Selection of a crystal by minimum direct gap from crystals that contain gallium

One candidate at a time, MS2 calculations in GPAW give the minimum direct gap of 10 crystals that contain gallium, until one reaches 3.297 eV within 0.090 eV. All structures had been relaxed with PBE before these calculations. The table lists the known mean atomic mass of every candidate.

| candidate | structure | mean atomic mass (u) |
|---|---|---|
| LiGaO2 | Pna2_1 | 27 |
| Al3GaSbAs2P | Amm2 | 57 |
| Sc2GaN3 | P-3m1 | 34 |
| Al2GaAs2P | Cm | 51 |
| ScAl2GaN4 | Cm | 28 |
| LiGaO2 | P4/mmm | 27 |
| Al2GaSb2As | P3m1 | 74 |
| AlGa2N3 | Cm | 35 |
| Ga2AsP | P-4m2 | 61 |
| NbGaO4 | Cmmm | 38 |

For crystals that contain gallium, earlier results show that a higher mean atomic mass mostly goes with a smaller minimum direct gap, and the choice of candidates follows this.

We start with LiGaO2 (Pna2_1), which gives 3.463 eV. Too high, so we move to a higher mean atomic mass: ScAl2GaN4, with 28 u, gives 3.315 eV. The result meets the target of 3.297 eV within tolerance, and the search ends with this crystal after two runs.